# Determination of the pressure that gives Co3PdPt2O6 (C2/m) a prescribed lattice parameter b

This entry determines the pressure at which Co3PdPt2O6 (C2/m) attains a lattice parameter b of 8.397 Å, within a tolerance of 0.010 Å. The calculations use PET-OMat-S and were run in UPET 0.3.1. Calculations can be performed only at the following settings: 0, 4, 8 and 16 GPa.

Starting at 0 GPa, one obtains 8.535 Å.

The value obtained so far is too high. Since pressure usually shortens the lattice parameters, the next run is made at 8 GPa, which gives 8.394 Å.

The result is thus close enough to the target, and the search is complete after two runs.

An interpolation between the runs places the exact value of 8.397 Å at approximately 7.83 GPa.